Problem: find the pressure for which the calculated lattice parameter b of Mg3CO (Cmme) lies within 0.02 Å of 7.06 Å. Method: MACE-MPA-0, in MACE 0.3.16. Only the following settings are available for runs: 0, 4, 8 and 16 GPa.

A first calculation at 0 GPa yields 7.25 Å. The value so far is too high. Since pressure usually shortens the lattice parameters, the next setting should be 8 GPa. The run at 8 GPa gives 7.02 Å. The results at 0 GPa and 8 GPa bracket the target. A run at 4 GPa, between the two, yields 7.12 Å. The available settings 4 GPa and 8 GPa are neighbours, and the target of 7.06 Å lies between their results, yet neither result is within the tolerance. The closest of the two is 8 GPa, with 7.02 Å. A straight line between the two results reaches the target at about 6.4 GPa.

It helps to see all the runs together. The table gives them in the order in which they were done.

```
pressure (GPa)  b (Å)
0                7.25
8                7.02
4                7.12
```